At which biaxial strain in the (001) plane does the maximum zone-centre phonon frequency without LO shift of MgHgI4 (P-4m2) reach 299.6 cm⁻¹, within 0.9 cm⁻¹? Calculations with PBE+D3(BJ) in VASP 6.6.1 answer this. Calculations are available only at -1.5, -0.75, 0, +0.75 and +1.5 %.

The first run, at -1.5 %, gives 308.4 cm⁻¹. With the first run at an extreme setting giving too high a value, the search can continue on one side only. It continues with 0 %, which gives 299.6 cm⁻¹. The target 299.6 cm⁻¹ is met within the tolerance, which ends the search after two runs.